A worked search through crystals that contain silver for a given formation energy

The question is which of 12 crystals that contain silver has a formation energy of 1.05 eV/atom, within 0.02 eV/atom. It is answered by calculating the formation energy of the candidates one by one, with r2SCAN in GPAW.

The following table lists the mean atomic mass of each candidate, which is already known.

```
candidate      structure  mean atomic mass (u)
Ag3W          Cu3Au type                   127
Cu2Ag              P-3m1                    78
Ag6SbPS6              R3                    71
CuAg2Sn             Pmmn                    99
ScAlAg2          Heusler                    72
In5Ag4AuSn2           Cm                   120
Ag3Bi2SbSe6        P-3m1                   111
Ag2F           CdI2 type                    78
CdAg2SiTe4          Aem2                   108
InCuAg2             P3m1                    99
ZnAg2GeSe2S2        Fmm2                    72
AgSn           NiAs type                   113
```

From earlier results it is known that, for crystals that contain silver, the formation energy is mostly higher when the mean atomic mass is higher. This rule, which is limited to crystals that contain silver, is followed here.

To begin with, the formation energy of InCuAg2 is calculated. It is 0.12 eV/atom. This result is too low, so a crystal with a higher mean atomic mass is chosen next: In5Ag4AuSn2, whose mean atomic mass is 120 u. It gives 0.01 eV/atom. With In5Ag4AuSn2, the search has moved away from the target, contrary to the rule of thumb. Mean atomic mass is thus only a rough guide, and further candidates are tried. A higher mean atomic mass should bring the value up, so Ag3W is chosen, with 127 u. Its result is 1.06 eV/atom. The crystal that was sought has thus been found.